Finding the biaxial strain in the (0001) plane that gives ZrRuN2 (R-3m) the wanted band gap

We looked for the biaxial strain in the (0001) plane at which the band gap of ZrRuN2 (R-3m) comes to 0.31 eV, give or take 0.02 eV. All runs were done with PBE in VASP 6.6.1. Runs exist for -2, -1, 0, +1 and +2 % and for no other settings.

At 0 %, the first result is 0.41 eV.
The target is lower than that, but one point isn't enough to know which way to go. A run at -2 % gives 0.19 eV.
A straight line through the last two runs reaches the target at about -0.9 %. The nearest available setting is -1 %, which gives 0.30 eV.
This lands within the tolerance around the target of 0.31 eV, so no further runs are needed.